# Tuning the density of HfNb5N6 (C2/m) by strain along [100] under uniaxial stress

The question is at which strain along [100] under uniaxial stress the density of HfNb5N6 (C2/m) reaches 9.638 g/cm³, within 0.006 g/cm³. We answer it with LDA calculations in VASP. Only the settings -3.6, -2.4, -1.2 and 0 % can be used here, so any value in between has to be judged from these runs.

The first run, at 0 %, gives 9.586 g/cm³.
The current value is too low, and stretching a crystal usually lowers its density. This points to -1.2 % as the next setting. The run gives 9.623 g/cm³.
The direction was right, but the step was too short. The next run, further on at -2.4 %, gives 9.655 g/cm³.
The target of 9.638 g/cm³ is bracketed by -2.4 % and -1.2 %, two neighbouring settings, and no available setting hits it within the tolerance. We report -1.2 % as the closest, at 9.623 g/cm³. Drawing a straight line between the two results gives a crossing at about -1.8 %.

For reference, every run is collected in the following table in the order it was carried out.

| strain (%) | density (g/cm³) |
|---|---|
| 0 | 9.586 |
| -1.2 | 9.623 |
| -2.4 | 9.655 |